BaSnN3 (cubic perovskite), density. Want 6.141 g/cm³, within 0.020 g/cm³. Will scan pressure. PBE calculations in SIESTA 5.4.2. We can compute at 0, 1.5, 3 and 6 GPa and at no other settings.

Started at 3 GPa. Result: 6.228 g/cm³.
The result is too high. From physics, pressure raises the density. So the search goes to 1.5 GPa. It gives 6.144 g/cm³.
The result is within the tolerance. The search is finished after two runs.